## Search over the biaxial strain in the (0001) plane for a desired maximum zone-centre phonon frequency without LO shift of CaMg2As2 (P-3m1)

The question here is at which biaxial strain in the (0001) plane the maximum zone-centre phonon frequency without LO shift of CaMg2As2 (P-3m1) reaches 293.01 cm⁻¹, within 0.90 cm⁻¹. We answer it with PET-OMat-S+D3(BJ) calculations in UPET. We were able to run the calculations at -0.8, 0, +0.8 and +1.6 %, and at no other settings.

The initial setting is 0 %, and it gives 285.30 cm⁻¹. This is too low, and a single run does not show which way to go. A second run at -0.8 % gives 292.76 cm⁻¹. This is within the tolerance, and the search ends with two runs in total.